**Search for the biaxial strain in the (001) plane at which Sr2TiRuO6 (P4/mmm) reaches a target density of states near the Fermi level**

The density of states near the Fermi level of Sr2TiRuO6 (P4/mmm) is to reach 0.344 states/eV per atom, within 0.006 states/eV per atom, by choice of the biaxial strain in the (001) plane. Runs use PBE in VASP 6.6.1. The settings open to calculation are -3, -1.5, 0, +1.5 and +3 %, and no others.

The first run, at 0 %, gives 0.387 states/eV per atom. Too high, with no direction known from one run. A second run at −3 % yields 0.454 states/eV per atom. By a straight line through the last two runs, the target lies near +1.9 %. At +1.5 %, the nearest available setting, the result is 0.360 states/eV per atom. The step moved toward the target but fell short. At +3 % the result is 0.341 states/eV per atom. The result is within the tolerance, and the search stops. Interpolation between the runs puts exactly 0.344 states/eV per atom at about +2.76 %.